The search looks for the pressure that brings the lattice parameter c of NbN (WC type) to 2.856 Å within 0.001 Å, using PBE calculations in VASP. Each run must use one of the following settings: 0, 2.5, 5 and 10 GPa.

At 0 GPa, the first calculation gives 2.881 Å. The current value is too high. Since pressure usually shortens the lattice parameters, the next run uses 2.5 GPa, which gives 2.874 Å.

The last two runs give a linear estimate of about 8.9 GPa, so the next run is at 10 GPa, the nearest available setting. It gives 2.856 Å. With this result inside the tolerance, the search for 2.856 Å is complete.